The question is at which pressure the density of Mg10GeBi (C2) reaches 3.284 g/cm³, to within 0.020 g/cm³. We answer it by calculation with PBE in VASP. The calculations are limited to a fixed set of settings, namely 0, 1.5, 3 and 4.5 GPa, and no values in between are available.

The first calculation is done at 0 GPa. It gives 3.167 g/cm³.

The value so far is too low. Since pressure raises the density, the next setting should lie on the side this indicates, and so we take 1.5 GPa, which gives 3.281 g/cm³.

That lies within the tolerance of the target, so the search ends here.